The task: find, among 11 crystals of space group Cm, a crystal whose effective hole mass equals 0.636 mₑ to within 0.030 mₑ. r2SCAN+D3(BJ) calculations in VASP 6.6.1 handle one candidate at a time. The table below lists the minimum direct gap for each candidate, taken from earlier calculations.

```
candidate    minimum direct gap (eV)
WMo2Se6                        1.568
ZnCdBr2Cl2                     3.977
BiSb5Te9                       0.353
Ga4TeSe3                       1.131
Y2Bi2Te3Se3                    1.270
W4Te3Se5                       1.190
Bi6Te3Se4S2                    1.178
PtSn3Se2S6                     0.944
W3TeSe2S3                      1.178
In6Se5S                        0.901
Bi3SbTe4S2                     0.555
```

Earlier results for crystals of space group Cm show that those with a larger minimum direct gap mostly have a larger effective hole mass. We use this to guide the choice.

The first candidate is Bi3SbTe4S2, and its effective hole mass comes out as 0.190 mₑ.

The result falls short of the target. Next comes WMo2Se6, whose minimum direct gap is larger at 1.568 eV, and it yields 0.859 mₑ.

Since the value is too high, we choose PtSn3Se2S6, with a smaller minimum direct gap of 0.944 eV, and obtain 0.600 mₑ.

A linear estimate from the last two results suggests a minimum direct gap of roughly 1.031 eV. The closest remaining candidate is Ga4TeSe3 (1.131 eV), which yields 0.299 mₑ.

The result for Ga4TeSe3 moves away from the target, against the rule of thumb, so the minimum direct gap is not all that counts. The search continues. Since the value is too low, we choose Y2Bi2Te3Se3, with a larger minimum direct gap of 1.270 eV, and obtain 0.650 mₑ.

This meets the target 0.636 mₑ, so this crystal is the one we look for. The search ends after five runs.